The lattice parameter a of Ta (bcc) should come to 3.3345 Å, within 0.0020 Å. I searched for the share of Ta replaced by Zr that does this, using EAM in LAMMPS 22 Jul 2025. Keep in mind that the settings are limited to 0, 3.12, 6.25 and 12.5 %.

The starting point was 3.12 %, which gave 3.3102 Å. That is too low. One run doesn't tell which way to go, so I ran a second one at 6.25 %. It gave 3.3176 Å.

A straight line through the two latest results hits the target near 13.4 %. The nearest setting is 12.5 %, and there the result was 3.3339 Å. This lies within the tolerance of the target. The search took three runs.